Finding a target band gap among crystals that contain barium

The goal is to find, among 10 crystals that contain barium, one with a band gap of 8.85 eV ± 0.20 eV. Each candidate is calculated with PBEsol0 in the unnamed plane-wave code. The geometries used here were relaxed with PBEsol in a separate step. The mean atomic mass of each candidate is already known:

```
candidate	mean atomic mass (u)
BaTiO3 (P4mm)	46.64
BaAlBO3F2 (P-62c)	32.64
Ba2HfTiO6 (Fm-3m)	59.70
BaSrTiSnO6 (I-4)	48.75
Ba2TiSnO6 (Fm-3m)	53.72
BaScBO3F2 (P-62c)	34.89
BaInBO3F2 (P-62c)	43.62
Ba2ZrTiO6 (P4/mmm)	50.97
Ba3In2O6 (I4/mmm)	67.06
BaSrTi2O6 (I4mm)	41.67
```

In earlier results for crystals that contain barium, the band gap is mostly smaller where the mean atomic mass is higher. The search relies on this within these crystals. The search begins with Ba2HfTiO6, whose band gap is 4.70 eV. Below the target, so the search turns to a lower mean atomic mass. BaAlBO3F2, at 32.64 u, yields 8.98 eV. With this result, the sought crystal is found and the search is complete.